## A search over the biaxial strain in its plane for a desired ionisation energy in VBrO (single layer)

The aim is to determine the biaxial strain in its plane at which the ionisation energy of VBrO (single layer) reaches 5.529 eV to within 0.008 eV. The question is addressed through calculations with r2SCAN in VASP. Runs were possible at -0.75, 0, +0.75 and +1.5 % only, and the discussion below is confined to these settings.

A first run is made at 0 %, yielding 5.550 eV. The value lies above the target. To establish the direction of the dependence, the calculation is repeated at +0.75 %, where the result is 5.586 eV.

A linear estimate based on the last two runs places the target near -0.44 %. The closest setting that can be used is -0.75 %, and there the result is 5.509 eV. Although the target of 5.529 eV falls between the results obtained for -0.75 % and 0 %, which are neighbouring settings, neither result lies within the tolerance. Of the two, -0.75 % comes closest, giving 5.509 eV. A straight line drawn between the two results would meet the target at roughly -0.38 %.